# Protocol: the share of Ti replaced by Zr needed for a target volume per atom of HfTiO (P2/m)

At which share of Ti replaced by Zr does the volume per atom of HfTiO (P2/m) come to 15.81 Å³, within 0.10 Å³? I settle this with MACE-MPA-0 calculations in MACE. I can run the calculations only at the following settings: 0, 25, 50, 75 and 100 %.

My first calculation is at 50 %, with a result of 14.92 Å³.

The value is below the target, and one run does not show the direction. A second run at 0 % gives 13.79 Å³.

A straight line through the last two runs reaches the target at about 89 %. The nearest available setting is 100 %, which gives 15.81 Å³.

With this the target is met, and I close the search after three runs.